**Which of the crystals of three elements had the volume per atom we wanted**

Here the task was to find, among 10 crystals of three elements, a crystal with a volume per atom of 10.5 Å³ (tolerance 1.0 Å³). We worked through them one by one with MACE-MPA-0 calculations in MACE 0.3.16. What we knew going in was the mean atomic mass of each candidate, shown below.

```
candidate	structure	mean atomic mass (u)
Al2Ga2Cu7	P-6m2	58.0
W2SiC	Pmm2	101.9
Sr2SI2	Ibam	92.2
In6As5P	Cm	91.2
ZrHf3O8	I-42d	62.9
NbRuN2	P-6	55.5
SrICl	half-Heusler	83.3
HfCo3P2	P6/mmm	69.5
TaSiP	P4/nmm	80.0
AlIn5Pd3	P3m1	102.3
```

For crystals of three elements, earlier results suggested that when the mean atomic mass was higher, the volume per atom was mostly larger too. That steered the choice. The search began with Sr2SI2, at 40.2 Å³. Since the result was above the target, we moved to a lower mean atomic mass and took NbRuN2 (55.5 u), which gave 11.0 Å³. This was the crystal we wanted, so we stopped there.